Here we look for a pressure that brings the band gap of CdPbS2 (P3m1) to 2.27 eV. The tolerance is 0.02 eV. The runs use GLLB-SC in GPAW. Before these calculations, the structures had been relaxed with r2SCAN. The calculations can be done at 0, 1, 2, 3 and 4 GPa. No other settings are available.

The first try is at 0 GPa, and it gives 2.51 eV.

Since the first setting was at the end of the list and gave a value that is too high, the remaining settings all lie on one side. We take 1 GPa. The result is 2.39 eV.

Using a straight line through the last two runs, we expect the target near 2.0 GPa. The closest setting is 2 GPa, and it gives 2.28 eV.

Good, that is within the tolerance. No more runs are needed.